Locating a wanted shear modulus among crystals that contain lead

The aim is to identify, among 11 crystals that contain lead, one with a shear modulus of 166 GPa within 3 GPa, and to this end the candidates are calculated one at a time with MACE-MPA-0 in MACE 0.3.16. The table below gives the volume per atom of the candidates, taken from earlier calculations.

| candidate | structure | volume per atom (Å³) |
|---|---|---|
| Pb8Te6SeS | P-1 | 33.67 |
| Si4GePbN8 | Pm | 12.01 |
| Ba3Hf2PbO9 | P4/mmm | 15.39 |
| SrZr2PbO6 | Fm-3m | 14.85 |
| CaPbSb4O12 | P-31m | 14.56 |
| MgPbO3 | cubic perovskite | 14.55 |
| Si3PbC4 | P3m1 | 12.41 |
| Ba2TiPbO6 | P4mm | 15.05 |
| CsSnPbCl5 | Fmmm | 33.40 |
| Si5PbN8 | R-3m | 9.64 |
| LaPb2Bi | P4/mmm | 31.10 |

Earlier results for crystals that contain lead show that those with a larger volume per atom mostly have a lower shear modulus, and this trend guides the choice of candidates. For the first candidate, LaPb2Bi, the result is 14 GPa. The result is too low, so a candidate with a smaller volume per atom is needed, and Si4GePbN8, at 12.01 Å³, gives 68 GPa. With the value too low, the next choice is Si5PbN8, which has a smaller volume per atom of 9.64 Å³ and gives 165 GPa. It follows that this is the crystal being looked for, found after three runs.